Which of 10 crystals of space group Pm that contain antimony has a volume per atom of 25.08 Å³, within 0.50 Å³? This was determined by calculating the volume per atom of one candidate at a time in VASP with PBE.

The following table lists the mean atomic mass of the candidates, which is known beforehand.

```
candidate   mean atomic mass (u)
Sb2Te2Se                   115.5
Ga4SbAs2P                   72.7
Al4SbAs2P                   51.3
In3Ag3SnSb                 113.6
In4SbAs2P                   95.2
Al5GaSb5P                   70.4
Cr3SbAs2                    71.3
Zn2PbSb                    114.9
AlB5Sb3N3                   40.7
ReMo3Sb2S4                  84.6
```

Among crystals of space group Pm that contain antimony, mean atomic mass and volume per atom mostly rise together according to earlier results. This trend was used to pick the next candidate.

Starting with AlB5Sb3N3, a value of 15.29 Å³ is found.

The value is too low. A candidate with a higher mean atomic mass, ReMo3Sb2S4 at 84.6 u, was calculated next and yields 19.34 Å³.

As the result is below the target, In3Ag3SnSb was chosen next for its higher mean atomic mass (113.6 u). This gives 24.78 Å³.

The search therefore stops here, since this is the crystal that was sought.